I want to find, among 11 crystals that contain strontium, one with a bulk modulus of 24 GPa within 6 GPa. Each candidate is calculated separately with PBEsol in Quantum ESPRESSO.

Earlier calculations give the formation energy of each candidate, as listed below.

| candidate | structure | formation energy (eV/atom) |
|---|---|---|
| NaSrP | half-Heusler | −0.7965 |
| NaSrP | P4/nmm | −0.6308 |
| SrZnAsF | P4/nmm | −1.9073 |
| SrZnPF | P4/nmm | −1.9286 |
| SrGeO3 | cubic perovskite | −2.3358 |
| SrBr2 | fluorite | −2.3018 |
| SrZnNF | P4/nmm | −1.6124 |
| Sr2VAlO6 | Fm-3m | −2.9585 |
| BaSrTiSnO6 | F-43m | −2.7717 |
| SrH2 | fluorite | −0.5660 |
| SrZnO2 | R-3m | −2.0445 |

Earlier results for crystals that contain strontium show that those with a higher formation energy mostly have a lower bulk modulus. I use this to choose the next candidate.

I start with BaSrTiSnO6, whose bulk modulus comes out as 168 GPa.

To bring the value down I need a higher formation energy, so I calculate NaSrP (half-Heusler) (−0.7965 eV/atom) and find 35 GPa.

The straight line through the last two results crosses the target at a formation energy of about −0.6331 eV/atom. I therefore calculate NaSrP (P4/nmm) (−0.6308 eV/atom), which gives 26 GPa.

The result is within the tolerance, so this is the crystal I wanted.